Candidates for a given band gap from crystals of space group Cmcm

The question is which of 10 crystals of space group Cmcm has a band gap of 2.25 eV, within 0.09 eV. The band gap is calculated one candidate at a time with r2SCAN in the unnamed plane-wave code.

Earlier calculations provide one formation energy per candidate. The table lists these values.

```
candidate  formation energy (eV/atom)
ThKCuS3                         -1.71
ThZn4Co                         -0.12
HfCo2SiGe                       -0.52
BiPS4                           -0.31
NaMgF3                          -3.48
NiB                             -0.25
BaCaZnN2                        -0.65
Ta3Mo                           -0.08
BaNiO2                          -2.06
Ti2Nb                            0.09
```

Among crystals of space group Cmcm, a higher formation energy mostly goes with a smaller band gap. The search uses this rule to choose the next candidate.

Candidate one is BaCaZnN2. Its calculated band gap is 1.07 eV. The target is higher than this result. A candidate with a lower formation energy is therefore chosen. ThKCuS3, at -1.71 eV/atom, gives 2.26 eV. This matches the target of 2.25 eV within the tolerance. It is the crystal that was sought.